The search covers 11 crystals of space group Cm that contain carbon. The goal is a formation energy of -0.721 eV/atom within 0.050 eV/atom, calculated for each candidate in turn with r2SCAN in VASP 6.6.1. For each candidate we already know the volume per atom from previous calculations, as the table shows.

| candidate | volume per atom (Å³) |
|---|---|
| GeSn2C | 21.70 |
| Hf2TaNbWC5 | 11.44 |
| ScInC3N6 | 11.56 |
| Si4Ge2Sn3C5 | 15.16 |
| Si4Ge3Pb2C3 | 18.74 |
| Si4GeSn2C3 | 16.40 |
| Si7Sn2C | 20.13 |
| SiGe4SnC6 | 12.34 |
| LuScC3N6 | 11.55 |
| Si4Ge3Sn2C3 | 17.10 |
| V2W2B3C | 9.52 |

We pick candidates with a simple rule that holds for crystals of space group Cm that contain carbon: a larger volume per atom usually comes with a higher formation energy.

The first candidate is ScInC3N6, and its formation energy comes out as -0.418 eV/atom. To bring the value down, you take Hf2TaNbWC5, with a smaller volume per atom (11.44 Å³), and obtain -0.755 eV/atom. That matches the target of -0.721 eV/atom, and the search ends after two runs.